At what biaxial strain in the (001) plane does FeRh (CsCl type) reach a maximum atomic spin moment of 3.05 μB, within 0.01 μB? I addressed this with a series of PBEsol calculations in VASP. Calculations can be carried out only at the following settings: -4.5, -3, -1.5 and 0 %.

I began at 0 % and obtained 3.13 μB. Starting from an extreme setting gave a value that was too high. With every remaining setting on one side, -3 % was tried next, and the result was 3.10 μB.

Since the change was in the right direction but too small, I pushed further, to -4.5 %, and found 3.05 μB. This is close enough to 3.05 μB to fall within the tolerance, so no further runs were needed.

The runs discussed so far are summarised below, in the order in which I made them.

```
strain (%)  max. spin moment of an atom (μB)
0                                       3.13
-3                                      3.10
-4.5                                    3.05
```